Using PBE in CP2K, we calculate the density of 14 crystals of space group R3m that contain carbon one by one until a value of 9.171 g/cm³, within 0.200 g/cm³, is found. The mean atomic mass of each candidate is already known and is listed in the table below.

| candidate | mean atomic mass (u) |
|---|---|
| ZrNb4C2N3 | 53 |
| SnGeSiC | 58 |
| Zr2Si3Ge3C2 | 51 |
| Al2CS | 25 |
| HfTiCN | 63 |
| Zr2Ta2SiC3 | 76 |
| TaNbC2 | 74 |
| Ta4C3 | 109 |
| SnC3 | 39 |
| ZrHfC2 | 73 |
| NbSiC2 | 36 |
| Li2Sn2C3 | 41 |
| TiNbAsC | 57 |
| HfSiC2 | 58 |

Earlier results for crystals of space group R3m that contain carbon show that those with a higher mean atomic mass mostly have a higher density. We use this to guide the choice among the candidates.

Starting with Al2CS, we obtain a density of 2.607 g/cm³. This is too low, so the next candidate should have a higher mean atomic mass. We take TaNbC2, with a mean atomic mass of 74 u, and obtain 8.817 g/cm³. If the value changed linearly with the mean atomic mass, the target would lie at about 77 u. Of the candidates still open, Zr2Ta2SiC3 (76 u) is the closest, and it gives 9.284 g/cm³. This crystal therefore meets the target of 9.171 g/cm³ within the tolerance, and the search ends after three runs.